This search covers 8 crystals that contain manganese. The goal is a density of states near the Fermi level of 0.33 states/eV per atom within 0.03 states/eV per atom, and candidates are calculated one after another using rSCAN in VASP. The table below lists the mean nearest-neighbour distance of each candidate, taken from earlier calculations.

| candidate | mean nearest-neighbour distance (Å) |
|---|---|
| Mn3NiN (Pm-3m) | 1.99 |
| MnCo2Pb (Heusler) | 2.62 |
| MnInCo2 (Heusler) | 2.59 |
| MnPd2Sb (Heusler) | 2.79 |
| MnCo2Sn (Heusler) | 2.57 |
| MnNi (CsCl type) | 2.52 |
| MnAu2 (I4/mmm) | 2.77 |
| MnNi2Sb (Heusler) | 2.61 |

We rely on a trend seen earlier for crystals that contain manganese: where the mean nearest-neighbour distance is larger, the density of states near the Fermi level is mostly lower. This helps decide which candidate comes next.

The first candidate is MnInCo2, and its density of states near the Fermi level comes out at 1.00 states/eV per atom. To bring the value down toward the target, we try a larger mean nearest-neighbour distance. MnAu2, at 2.77 Å, gives 0.32 states/eV per atom. This is close enough to the target, and the search among the candidates ends here after two runs.